The task in this entry is to find, among 9 crystals that contain indium, one whose band gap is 0.917 eV within 0.040 eV. Each candidate is calculated separately with PBE in FLEUR. Before these calculations I relaxed the crystal structures with a different method, PBE+D3(BJ).

I list the candidates with their mean atomic mass, which is known in advance.

| candidate | structure | mean atomic mass (u) |
|---|---|---|
| GaInS2 | R3m | 62 |
| LiInNCl | R3m | 43 |
| InAuNCl | R3m | 90 |
| InCuNCl | R3m | 57 |
| In2BiSb | P4mm | 140 |
| GaInS2 | P-6m2 | 62 |
| InAgNCl | R3m | 68 |
| AlInS3 | Cm | 48 |
| GaIn3Se3S | P3m1 | 85 |

Earlier results for crystals that contain indium show that those with a higher mean atomic mass mostly have a smaller band gap, and I use this to guide the choice. For InAuNCl, the first candidate, the result is 0.000 eV. To bring the value up I take LiInNCl, whose mean atomic mass of 43 u is lower. It yields 1.082 eV. On a straight line through the last two results the target lies at a mean atomic mass of about 50 u, so I go to AlInS3, which comes nearest among the rest at 48 u. It yields 1.141 eV. This goes against the rule: AlInS3 lies further from the target than before. So mean atomic mass alone does not settle the matter, and I continue. Since the result lies above the target, I choose a candidate with a higher mean atomic mass. It is GaInS2 (R3m) (62 u), and the result is 0.935 eV. This crystal fits 0.917 eV, and it ends the search after four runs.